We search 12 crystals that contain tantalum for one whose volume per atom equals 13.059 Å³ within 0.300 Å³. Each candidate in turn gets a calculation with AM05 in VASP. The known mean atomic mass of all candidates appears in the following table.

<table>
<tr><th>candidate</th><th>mean atomic mass (u)</th></tr>
<tr><td>TaNbW12 (Cmmm)</td><td>177.14</td></tr>
<tr><td>HfTi2TaSi4 (Pmmm)</td><td>70.94</td></tr>
<tr><td>Ta3NbWMo3 (Cmm2)</td><td>138.43</td></tr>
<tr><td>TaN (P-62m)</td><td>97.48</td></tr>
<tr><td>TaW2N3 (P-62m)</td><td>98.44</td></tr>
<tr><td>TaP (P-62m)</td><td>105.96</td></tr>
<tr><td>TiTaAlW (F-43m)</td><td>109.91</td></tr>
<tr><td>TaAl2 (Cmmm)</td><td>78.30</td></tr>
<tr><td>TaTe2 (Pa-3)</td><td>145.38</td></tr>
<tr><td>TaNb (P4/mmm)</td><td>136.93</td></tr>
<tr><td>ScTaO4 (I-4m2)</td><td>48.32</td></tr>
<tr><td>Ta3Mo5 (Pmmm)</td><td>127.82</td></tr>
</table>

Earlier results for crystals that contain tantalum show that those with a higher mean atomic mass mostly have a larger volume per atom, and this guides the choice of the next candidate. The search starts with TiTaAlW, whose volume per atom comes out as 15.932 Å³. This is too high, so the next candidate has a lower mean atomic mass: TaAl2, with 78.30 u. It gives 15.782 Å³. A lower mean atomic mass should bring the value down, so we try ScTaO4 (48.32 u) and find 13.153 Å³. With this result, the search has found the crystal it needs.